**Identification of a crystal of prescribed mean nearest-neighbour distance among crystals of space group Pmmm**

Which of 12 crystals of space group Pmmm has a mean nearest-neighbour distance of 2.5967 Å, within 0.0300 Å? The mean nearest-neighbour distance is calculated with r2SCAN in GPAW 26.7.0, one candidate at a time. The following table gives the mean atomic mass, already known, for every candidate.

| candidate | mean atomic mass (u) |
|---|---|
| CoIrRuW | 134.02 |
| HfTi3Ge4 | 76.58 |
| ZnCd2Br4F2 | 71.98 |
| HfTi3C4 | 46.27 |
| HfTi3Si4 | 54.30 |
| Mg3SnTe2Se2 | 75.60 |
| RhIr | 147.56 |
| Hf4AlGaPt2 | 150.10 |
| Ti3TaSi4 | 54.61 |
| Hf2TiTaSi4 | 87.27 |
| NaLi3H4 | 5.98 |
| Ta3NbW4 | 171.39 |

For crystals of space group Pmmm, a larger mean nearest-neighbour distance has mostly been found together with a higher mean atomic mass in earlier results, and candidates are chosen on this basis.

The first candidate is HfTi3C4, and its mean nearest-neighbour distance comes out as 2.1579 Å. Too low a value calls for a higher mean atomic mass, and CoIrRuW, with 134.02 u, is calculated next, yielding 2.6434 Å. Since the result is too high, a lower mean atomic mass is required. The candidate Hf2TiTaSi4 (87.27 u) gives 2.6246 Å. The target, 2.5967 Å, is met by this crystal, which is therefore the one sought.